Among 9 crystals that contain magnesium, which one has a Young's modulus of 115 GPa, within 8 GPa? PET-OMat-S+D3(BJ) calculations in UPET are run for one candidate at a time.

From earlier calculations, the candidates have the following values of mean nearest-neighbour distance.

```
candidate      structure  mean nearest-neighbour distance (Å)
MgGeSbAs      I2_12_12_1                                 2.55
Mg3ZnO4             R-3m                                 2.11
Mg3Te2Se            P3m1                                 2.67
MgZn2SeS2           P3m1                                 2.36
MgZnIn2Si2N6          P1                                 1.85
Mg2SiSnN4             Pc                                 1.90
Mg2Cd2HgTe5           C2                                 2.79
MgGa2Se4            R-3m                                 2.42
MgSn2I3Br3         P-31m                                 2.86
```

For crystals that contain magnesium, earlier results indicate that the Young's modulus is mostly lower where the mean nearest-neighbour distance is larger. The search uses this to decide which candidate to try.

First candidate: MgSn2I3Br3, with 29 GPa. Too low, so the search moves to a smaller mean nearest-neighbour distance. MgGeSbAs has 2.55 Å and gives 51 GPa. Below the target. A smaller mean nearest-neighbour distance is needed, so MgZn2SeS2 comes next, with 2.36 Å. Its result is 64 GPa. That is too low. So the next candidate has a smaller mean nearest-neighbour distance: Mg3ZnO4, with 2.11 Å. It gives 257 GPa. Status: no match. Expected mean nearest-neighbour distance range: 2.11 Å to 2.36 Å, from the results so far and the search rule. Untried candidates in this range: none. Closest result: MgZn2SeS2, with 64 GPa.